### Finding the strain along [1-100] under uniaxial stress that gives Ta2Al3C4 (P6_3/mmc) a chosen volume per atom

The aim is to find the strain along [1-100] under uniaxial stress at which Ta2Al3C4 (P6_3/mmc) has a volume per atom of 11.07 Å³, to within 0.01 Å³. Each trial setting is calculated with PET-MAD-S 1.6 using UPET. Runs are available at -1, 0, +1 and +2 % and at no other settings.

We begin at +2 % and obtain 11.23 Å³. The value obtained so far is too high. Since stretching a crystal usually gives it more volume, the next run uses 0 %, which gives 11.13 Å³. A straight line through the last two runs reaches the target at about −1.2 %. The nearest available setting is −1 %, which gives 11.07 Å³. That meets the target: at −1 % the result is 11.07 Å³, found after three runs.